Searching films with (11-20) faces for a wanted ionisation energy

Here we search 8 films with (11-20) faces for one whose ionisation energy comes to 5.347 eV within 0.070 eV. Calculations with r2SCAN in VASP are run for one candidate at a time. The structures themselves come from an earlier relaxation with LDA, not from the method used for the properties. Earlier calculations already give the band gap of each candidate, as listed in the following table.

| candidate | crystal structure | film | band gap (eV) |
|---|---|---|---|
| AlGaSbAs(11-20) | P3m1 | 8.3 Å | 1.299 |
| Y2Ga5In3N10(11-20) | – | 8 Å, Y at the surface | 1.618 |
| Pb3TeSeS(11-20) | P3m1 | 8.6 Å | 1.294 |
| NaLuS2(11-20) | R-3m | 7.6 Å | 2.980 |
| Ga2In2As3P(11-20) | R3m | 8.2 Å | 1.394 |
| SrAgAs(11-20) | P6_3/mmc | 8.9 Å | 0.563 |
| Ba2PCl(11-20) | R-3m | 11.4 Å | 1.014 |
| Mg2SeS(11-20) | R3m | 18.2 Å | 3.613 |

Earlier results for films with (11-20) faces show that those with a larger band gap mostly have a higher ionisation energy. We used this to guide our choice of candidates.

We start with Ba2PCl(11-20). Its ionisation energy is 3.012 eV.

The result is below the target. Following the rule of thumb, we turn to a larger band gap and try NaLuS2(11-20) (2.980 eV), which gives 5.324 eV.

This crystal is therefore the one we set out to find, with 5.347 eV as the target, and no further candidates needed checking.